Goal: a surface energy of 3.812 J/m² for W (bcc), within 0.010 J/m², by varying the thickness of a film with (311) faces. All runs use PBE in VASP 6.6.1. The available settings are 3.8, 4.8, 5.8 and 6.7 Å. Runs at other settings are not possible.

At 4.8 Å, the first calculation gives 3.580 J/m².

To find the direction from a result that is too low, a second run is made at 6.7 Å, giving 3.808 J/m².

That is close enough to 3.812 J/m², and no further runs are made.